Among 14 crystals of space group Cm that contain nitrogen, a crystal with a density of 7.8 g/cm³, to within 0.2 g/cm³, was sought. Candidates were calculated one after another with PET-MAD-S 1.6, using UPET.

The mean atomic mass of each candidate was already known and is listed in the following table.

| candidate | mean atomic mass (u) |
|---|---|
| ScAl6InN8 | 27.11 |
| AlIn5P2N4 | 59.92 |
| Ga2BiN3 | 65.07 |
| Al3InB2N6 | 25.12 |
| Al2InB3N6 | 23.77 |
| Al4AsN3 | 28.11 |
| Ga5AsPN3 | 49.65 |
| YAlIn2N4 | 50.19 |
| Sc2AlBN4 | 22.97 |
| YSc3Al2N6 | 30.15 |
| ZrHf5C3N3 | 88.48 |
| Al2GaIn3N6 | 46.02 |
| YSc3InN5 | 40.86 |
| Ga6SbN5 | 50.84 |

Earlier work on crystals of space group Cm that contain nitrogen had shown a general tendency for a higher mean atomic mass to accompany a higher density, and the search followed this tendency.

The first calculation, for YAlIn2N4, yielded 5.7 g/cm³.

The value lay below the target, so the search moved to a higher mean atomic mass. For Ga2BiN3, with 65.07 u, the calculation gave 7.9 g/cm³.

This crystal matched the target of 7.8 g/cm³, and the search ended after two runs.